It was to be determined at which pressure the lattice parameter a of La2MnNiS6 (Fm-3m) comes to 8.9023 Å within 0.0100 Å. Calculations were performed with VASP at the PBEsol level. Calculations can be performed only at the following settings: 0, 2.5, 5 and 7.5 GPa.

The starting point was 2.5 GPa, for which 8.9598 Å was found. So far the result is too high. It is known that pressure usually shortens the lattice parameters. Accordingly, 5 GPa is chosen as the next setting, and 8.8964 Å is obtained. The tolerance is met, and the search is concluded with two runs in total.